## Biaxial strain in the (001) plane as a route to a target volume per atom in KNbO3 (cubic perovskite)

Calculations with PBE in CP2K 2026.2 are used to find at which biaxial strain in the (001) plane the volume per atom of KNbO3 (cubic perovskite) comes to 13.410 Å³, within 0.040 Å³. Runs could be performed at -2, -1, 0, +1 and +2 % and at no other settings.

Starting at 0 %, the value obtained is 13.093 Å³. Here the value was too low, and stretching a crystal usually gives it more volume. The next setting chosen on that basis was +1 %, giving 13.308 Å³. The last step went the right way but not far enough, so the next run is at +2 %, further on. It gives 13.525 Å³. The search therefore ends without a match. Its closest result is 13.308 Å³, obtained with +1 %. The target of 13.410 Å³ lies between the results for +1 % and +2 %, and a straight line through them would reach it at roughly +1.5 %.